**Selection from crystals that contain iodine by density**

To identify which of 8 crystals that contain iodine has a density of 3.56 g/cm³, within 0.06 g/cm³, candidates are calculated singly with PW91 in SIESTA.

The table below gives the known mean atomic mass of each candidate.

\begin{tabular}{lr}
\hline
candidate & mean atomic mass (u) \\
\hline
NaI (rock salt) & 75 \\
SrHgPI (Pmm2) & 112 \\
Cs2HgPdI6 (I4/mmm) & 133 \\
Na3LiI4 (P-43m) & 73 \\
CaI2 (Pnnm) & 98 \\
Cs2HgPdICl5 (I4mm) & 88 \\
NaI (CsCl type) & 75 \\
Sr2Cu3I2O4 (I4/mmm) & 62 \\
\hline
\end{tabular}

Among crystals that contain iodine, those with a higher mean atomic mass have mostly had a higher density in earlier results, and the search uses this as a guide. For Na3LiI4, the first candidate, the density comes out as 2.82 g/cm³. Too low. Moving to a higher mean atomic mass, the next candidate is CaI2 (98 u), with a result of 3.87 g/cm³. The linear estimate from the last two results is a mean atomic mass of about 91 u. Cs2HgPdICl5, with 88 u, is the nearest remaining candidate. Its result is 4.34 g/cm³. With Cs2HgPdICl5, the result moved away from the target instead of toward it. The mean atomic mass evidently does not account for everything, and the search continues. Since the value exceeds the target, a crystal with a lower mean atomic mass is chosen next. This is NaI (rock salt), at 75 u, which gives 3.58 g/cm³. The result agrees with the target of 3.56 g/cm³ within the tolerance. The search ends with this crystal.